**Finding the pressure that sets the density of states near the Fermi level of Nb3Ru4Mo (Pmmm)**

Here the pressure is varied until the density of states near the Fermi level of Nb3Ru4Mo (Pmmm) lies within 0.004 states/eV per atom of 1.140 states/eV per atom. Every run uses PBEsol and the program PySCF 2.15.1. It should be borne in mind that the atomic positions and cell shapes come from a prior relaxation with r2SCAN. It should be borne in mind that the computations are limited to 0, 5, 10 and 20 GPa.

The opening run is made at 0 GPa, and it returns 1.113 states/eV per atom. With the first run made at a limit of the range and its value too low, settings on only one side are left for consideration. 10 GPa is selected next. The result is 1.153 states/eV per atom.

Drawing a straight line through the two most recent results, we expect the target near 6.7 GPa. We therefore run at 5 GPa, the closest setting to hand, and obtain 1.132 states/eV per atom. No available setting meets the tolerance. The target, 1.140 states/eV per atom, falls between the results at the neighbouring settings 5 GPa and 10 GPa, and the nearer of them is 5 GPa, giving 1.132 states/eV per atom. Interpolating linearly between the two, we would reach the target at roughly 6.9 GPa.